Matching a wanted electron affinity within films that contain oxygen

Using SIESTA with AM05, we calculate the electron affinity of 12 films that contain oxygen one by one until one comes to 3.54 eV, within 0.09 eV. Before these calculations, all structures were relaxed with a different method, PBEsol.

Earlier calculations give the band gap of each candidate:

```
candidate         crystal structure    film  band gap (eV)
CdAs2O6(11-20)                P-31m   7.3 Å            1.5
In2O3(0001)                    R-3c   9.7 Å            1.5
TaNO(001)                    P2_1/c   5.1 Å            1.9
ZrHfO4(100)                    Cmmm  13.7 Å            3.6
Ge2PNO(010)                      Cc  12.4 Å            1.4
GeO2(110)                    rutile  15.7 Å            1.3
ZrTiO4(001)                    C2/m   6.5 Å            3.5
InGaZnO4(11-20)                 R3m   8.3 Å            1.5
Li2TaNbO6(11-20)                R-3   7.7 Å            2.7
HfTiO4(100)                 P-42_1m   4.7 Å            3.7
Zn2GeSn2O8(100)                C2/m  10.4 Å            2.0
ZrO2(010)                      Pnma   3.4 Å            4.3
```

Among films that contain oxygen, a larger band gap has mostly gone with a smaller electron affinity in earlier results, and the search uses this as a guide. First, Li2TaNbO6(11-20): the result is 4.10 eV. Too high. The next choice is ZrHfO4(100), whose band gap of 3.6 eV is larger, and its result is 3.56 eV. The result for ZrHfO4(100), 3.56 eV, is close enough to 3.54 eV. That ends the search after two runs.